Which pressure gives SrSnO3 (I4/mcm) the required band gap

LDA calculations in SIESTA locate the pressure that gives SrSnO3 (I4/mcm) a band gap of 2.244 eV, within 0.020 eV. The setup permits calculations at 0, 1.5, 3 and 6 GPa and at no other settings.

At 0 GPa, the first run yields 1.879 eV. The search opens at the extreme end of the range, and the result there is too low. That leaves settings on one side only. We run 1.5 GPa next and obtain 1.973 eV. A straight line through the last two runs reaches the target at about 5.8 GPa. The nearest available setting is 6 GPa, which gives 2.247 eV. The result lies within the tolerance, which ends the search after three runs.